Hg (P6/mmm): Fermi velocity against strain along [0001] under uniaxial stress

Task: find the strain along [0001] under uniaxial stress at which the Fermi velocity of Hg (P6/mmm) reaches 10.590 ×10⁵ m/s, within 0.040 ×10⁵ m/s. Calculations with PBE+D3 in CP2K. Runs are available only at -1.6, -0.8, 0, +0.8 and +1.6 %.

Initial setting 0 %, result 10.300 ×10⁵ m/s. Value too low. Probe at -1.6 % to find the direction: 10.593 ×10⁵ m/s. The result is close enough to 10.590 ×10⁵ m/s. Search ends.